For ScNbFe2Mo2 (Imm2) I look for the strain along [010] under uniaxial stress at which the volume per atom comes to 15.39 Å³, within 0.01 Å³, using PW91 calculations in VASP. For this question I work with the settings -1, -0.5, 0, +0.5 and +1 % only, because those are the ones at which a run can be done.

Starting at -1 %, I find 15.33 Å³. So far the result is too low, and I know that stretching a crystal usually gives it more volume. That points me to -0.5 %. It gives 15.37 Å³. The value moved towards the target without reaching it, so I go further, to +0.5 %. It gives 15.43 Å³. Drawing a straight line through the last two results, I expect the target near -0.17 %. I take the closest available setting, 0 %, and get 15.40 Å³. That is within the tolerance, so I stop here.

The next table gathers the runs described so far, listed in the order I ran them.

```
strain (%)  volume per atom (Å³)
-1                         15.33
-0.5                       15.37
0.5                        15.43
0                          15.40
```